Using PBEsol in the unnamed plane-wave code, we search for the biaxial strain in the (100) plane that gives ScAlN2 (Pna2_1) a minimum direct gap of 2.32 eV, within 0.02 eV. Only the settings -2.25, -1.5, -0.75 and 0 % were available for the calculations.

The search begins at -0.75 %, with a result of 2.43 eV.

This is too high, but a single point does not show the direction, so we make a second run at 0 %. The result is 2.55 eV.

A linear estimate from the last two runs puts the target near -1.44 %, so we run at -1.5 %, the closest setting available, and get 2.31 eV.

That is close enough to the target of 2.32 eV, and the search stops after three runs.